Here we search among crystals. There are 13 crystals that contain hydrogen to choose from. We want a maximum zone-centre phonon frequency without LO shift of 867.05 cm⁻¹ (within 50.00 cm⁻¹). Each calculation uses VASP with LDA and covers one candidate. The table below lists the mean nearest-neighbour distance for each candidate. These values come from earlier calculations.

```json
[
  {"candidate": "CsCaH3 (cubic perovskite)", "mean nearest-neighbour distance (Å)": 2.421},
  {"candidate": "KNaH4N2 (Pm)", "mean nearest-neighbour distance (Å)": 1.394},
  {"candidate": "BaH2 (fluorite)", "mean nearest-neighbour distance (Å)": 2.677},
  {"candidate": "ScHF2 (P4/mmm)", "mean nearest-neighbour distance (Å)": 1.955},
  {"candidate": "AlH3 (R-3c)", "mean nearest-neighbour distance (Å)": 1.717},
  {"candidate": "KNaH2 (P4/mmm)", "mean nearest-neighbour distance (Å)": 2.575},
  {"candidate": "KHF2 (I4/mcm)", "mean nearest-neighbour distance (Å)": 1.519},
  {"candidate": "CsKHI (P4mm)", "mean nearest-neighbour distance (Å)": 2.921},
  {"candidate": "Li2BiH5 (I4/m)", "mean nearest-neighbour distance (Å)": 1.865},
  {"candidate": "Li2H (CdI2 type)", "mean nearest-neighbour distance (Å)": 1.965},
  {"candidate": "LuH2 (fluorite)", "mean nearest-neighbour distance (Å)": 2.130},
  {"candidate": "YHSe (P-6m2)", "mean nearest-neighbour distance (Å)": 2.414},
  {"candidate": "CsPbHBr2 (P4/mmm)", "mean nearest-neighbour distance (Å)": 2.799}
]
```

For crystals that contain hydrogen, past results show a trend. When the mean nearest-neighbour distance is larger, the maximum zone-centre phonon frequency without LO shift is mostly lower. We let this guide the search.

We start with KNaH4N2. The result is 3345.41 cm⁻¹. Since the value exceeds the target, the next candidate should have a larger mean nearest-neighbour distance. This is CsKHI, at 2.921 Å, which yields 643.50 cm⁻¹. A linear estimate gives a mean nearest-neighbour distance of about 2.795 Å. We choose CsPbHBr2, whose mean nearest-neighbour distance of 2.799 Å is the closest remaining. The calculation gives 111.23 cm⁻¹. Against expectation, CsPbHBr2 moved us away from the target. The mean nearest-neighbour distance does not settle everything. We continue the search. Since the value is too low, a crystal with a smaller mean nearest-neighbour distance is chosen next. This is CsCaH3, with 2.421 Å, and it gives 1112.89 cm⁻¹. A linear estimate from the last two results points to a mean nearest-neighbour distance near 2.514 Å. The closest remaining candidate is KNaH2, with 2.575 Å. Its result is 856.06 cm⁻¹. We have found the crystal we were looking for. The search is over.